**Which of the crystals of two elements has the Fermi velocity we are after?**

This example shows how to search 16 crystals of two elements for a Fermi velocity of 4.73 ×10⁵ m/s, to within 0.20 ×10⁵ m/s, by calculating the Fermi velocity of one candidate at a time with PBE+SOC in GPAW. These calculations start from crystal structures that had been relaxed with another method, namely PBEsol.

Before we start, here is the mean atomic mass of each candidate, which is known in advance.

```
candidate   structure  mean atomic mass (u)
Al3Ni          I4/mmm                    35
Hf2Pd          I4/mmm                   154
TiSi2            Immm                    35
HfSi2            Immm                    78
MoN         NiAs type                    55
TiTa        CsCl type                   114
Si3C              R3m                    24
TaSi2          I4/mmm                    79
HfIr3      Cu3Au type                   189
TiRu           P4/nmm                    74
Re3N            P-6m2                   143
TiN         rock salt                    31
Al3Cu          I4/mmm                    36
CeO         rock salt                    78
PdTe2       CdI2 type                   121
RhMo             R-3m                    99
```

Earlier results for crystals of two elements show that those with a higher mean atomic mass mostly have a lower Fermi velocity. We use this to guide our choice.

The first candidate is Si3C. Its Fermi velocity comes out as 7.47 ×10⁵ m/s.

We are above the target, so we go to TaSi2, whose mean atomic mass is higher at 79 u. This gives 7.53 ×10⁵ m/s.

For TaSi2, the result moved away from the target, not towards it. The mean atomic mass clearly does not tell the whole story, so the search goes on. We are above the target, so we go to Re3N, whose mean atomic mass is higher at 143 u. This gives 5.68 ×10⁵ m/s.

Using a linear estimate from the last two results, the target should lie at a mean atomic mass of about 176 u. The nearest candidate left is HfIr3, at 189 u, which gives 4.79 ×10⁵ m/s.

This is within the tolerance, so this crystal is the one we were looking for.